## A crystal with a set formation energy, sought among crystals of space group P4/mmm

Among 11 crystals of space group P4/mmm, one with a formation energy of -1.486 eV/atom, within 0.100 eV/atom, is to be found. Candidates are calculated one at a time with LDA in VASP 6.6.1.

Known mean nearest-neighbour distance of the candidates, from previous calculations:

| candidate | mean nearest-neighbour distance (Å) |
|---|---|
| Al4Ni2CuAg | 2.52 |
| TiPbTeO2 | 2.33 |
| Sr2ZrSnO6 | 2.19 |
| Sr2TiMnO6 | 2.04 |
| Zr2HfFe | 2.79 |
| LaY2BiSe4 | 2.93 |
| CsIn4Se3 | 3.01 |
| TiSnPb2O6 | 2.11 |
| Na2AlAuCl6 | 2.49 |
| Al2GaNi9 | 2.46 |
| NiPt | 2.58 |

Among crystals of space group P4/mmm, a larger mean nearest-neighbour distance has mostly gone with a higher formation energy in earlier results. The choice is guided by this.

Al2GaNi9 is calculated first. Its formation energy comes out as -0.429 eV/atom. The result is too high, so a crystal with a smaller mean nearest-neighbour distance is taken next: Sr2ZrSnO6, with 2.19 Å. It gives -3.148 eV/atom. A linear estimate from the last two results places the target near a mean nearest-neighbour distance of 2.36 Å. The closest remaining candidate, TiPbTeO2 at 2.33 Å, gives -1.474 eV/atom. The target of -1.486 eV/atom is met by this crystal. The search is complete after three runs.